This section searches 12 crystals that contain antimony for a volume per atom of 14.53 Å³ within 1.00 Å³, calculating one candidate at a time with CHGNet 0.3.0 in the chgnet package.

The table below gives the known mean atomic mass of every candidate.

\begin{tabular}{lrr}
\hline
candidate & structure & mean atomic mass (u) \\
\hline
HfSb & CsCl type & 150 \\
LaSbO3 & R3m & 62 \\
InAg2SbO5 & P4mm & 59 \\
Al4SbP3 & Cm & 40 \\
TaFeSb & half-Heusler & 120 \\
Rb3Sb & P6\_3/mmc & 95 \\
LaRu2SbO6 & R32 & 56 \\
NaSbO3 & R-3 & 39 \\
FeSb & NiAs type & 89 \\
CrSb & NiAs type & 87 \\
TiHgSbN & P3m1 & 96 \\
Cs3Sb & P6\_3/mmc & 130 \\
\hline
\end{tabular}

Within crystals that contain antimony, those with a higher mean atomic mass have in earlier results mostly shown a larger volume per atom. The next candidate is chosen with this in mind.

The search begins with LaSbO3. Its volume per atom is 21.48 Å³.

The result exceeds the target. The next candidate is therefore Al4SbP3, whose mean atomic mass is lower at 40 u. Its result is 22.47 Å³.

Contrary to expectation, the calculation for Al4SbP3 moves the result away from the target. The mean atomic mass is therefore not decisive by itself. The search is continued. Since the value is too high, the search moves to a lower mean atomic mass and takes NaSbO3 (39 u), which yields 13.57 Å³.

This crystal is therefore the one sought, and the search ends.